Matching a wanted effective electron mass among crystals of space group Amm2

We look among 9 crystals of space group Amm2 for an effective electron mass of 1.8 mₑ, within 0.1 mₑ. The effective electron mass is computed for a single candidate at a time, using mBJ in VASP. The atom positions and cell shapes come from an earlier relaxation with PBEsol.

Past calculations have worked out the minimum direct gap for each of these crystals. The table below collects them.

```
candidate   minimum direct gap (eV)
SrCaTi2O6                     3.352
TaNbAg2O6                     2.413
Ba2SrTi3O9                    3.242
Na2CuAuO4                     2.054
SrCdS2O8                      6.573
Ba2ScNbO6                     2.288
Mg2SeSO8                      6.089
Ti2TlSbO6                     2.069
BaSrZr2O6                     4.624
```

The choice follows a trend seen in earlier results for crystals of space group Amm2. In these crystals, the effective electron mass mostly falls as the minimum direct gap rises. A larger minimum direct gap usually means a smaller effective electron mass.

Ti2TlSbO6 comes first. It gives 1.6 mₑ. Too low. Na2CuAuO4 has a smaller minimum direct gap, namely 2.054 eV, so it comes next. It gives 1.7 mₑ. That does it. Na2CuAuO4 gives 1.7 mₑ, within range of 1.8 mₑ.